**Tuning the density of GaCuW2O8 (C2/c) by biaxial strain in the (100) plane**

The aim is to find the biaxial strain in the (100) plane at which GaCuW2O8 (C2/c) has a density of 8.22 g/cm³, to within 0.02 g/cm³. Calculations were carried out with r2SCAN in VASP. Results can be obtained at -2, -1, 0, +1 and +2 %, but not at intermediate or further settings.

At 0 %, the initial calculation yields 8.07 g/cm³.

The result up to this point is too low. Given that stretching a crystal usually lowers its density, the setting -2 % is taken next, and it gives 8.23 g/cm³.

As this lies within the tolerance around the target value, 8.22 g/cm³, the search stops here after two runs.

An interpolation between the runs places the exact target of 8.22 g/cm³ near -1.88 %.